At what biaxial strain in the (100) plane does the density of ZrHfS4 (P2/m) reach 5.186 g/cm³, within 0.020 g/cm³? Calculations with PBE+D3(BJ) in the unnamed code answer this. We may pick from -2, -1, 0, +1 and +2 %. No other setting can be run.

At 0 %, the first run gives 5.068 g/cm³.
Our value is too low. Because stretching a crystal usually lowers its density, the search moves toward -1 %. That run gives 5.152 g/cm³.
That step went the right way, but not far enough. So -2 %, further on, comes next. It gives 5.240 g/cm³.
The search ends without a match. Settings -2 % and -1 % are neighbours, and 5.186 g/cm³ falls between their results. Both miss the tolerance. Of the two, -1 % comes closest at 5.152 g/cm³. Linear interpolation puts the target near -1.4 %.